The exercise asked at which pressure the lattice parameter a of FeCo6Pt7 (P4/mmm) reached 2.682 Å, within 0.002 Å. Calculations with PBE in the unnamed code were used to answer it. Runs could be carried out only at 0, 2.5, 5 and 10 GPa, so the search was restricted to these settings.

The search started with a run at 10 GPa, which gave 2.667 Å.

At this stage the value was too low. It is known that pressure usually shortens the lattice parameters. The search therefore continued with 2.5 GPa, and the result was 2.691 Å.

Drawing a straight line through the last two results, we estimated the target at about 5.3 GPa. We ran at 5 GPa, the nearest available setting, and obtained 2.682 Å.

The value was within the tolerance of the target, which ended the search.

Each of the runs above appears in the table below, listed in the order of calculation.

```
pressure (GPa)  a (Å)
10              2.667
2.5             2.691
5               2.682
```